Matching a required volume per atom within crystals of two elements

This section searches 10 crystals of two elements for a volume per atom of 20.5 Å³ ± 0.6 Å³. Calculations use BEEF-vdW in VASP, one candidate at a time. The candidates and their known mean atomic mass:

| candidate | mean atomic mass (u) |
|---|---|
| HfS2 (CdI2 type) | 80.87 |
| Cu2O (Pn-3m) | 47.70 |
| MgO2 (Pa-3) | 18.77 |
| HfO2 (rutile) | 70.16 |
| ZnS (P6_3mc) | 48.72 |
| HgSe (zinc blende) | 139.78 |
| BN (R3m) | 12.41 |
| NbIr (P4/mmm) | 142.56 |
| BeTe (zinc blende) | 68.31 |
| GaP (wurtzite) | 50.35 |

Earlier results for crystals of two elements show that those with a higher mean atomic mass mostly have a larger volume per atom. This guides the choice of candidates.

First calculated: BeTe, with a volume per atom of 23.0 Å³.

Since the value is above the target, GaP is chosen for its lower mean atomic mass (50.35 u). Result: 21.0 Å³.

Search complete: this crystal meets 20.5 Å³.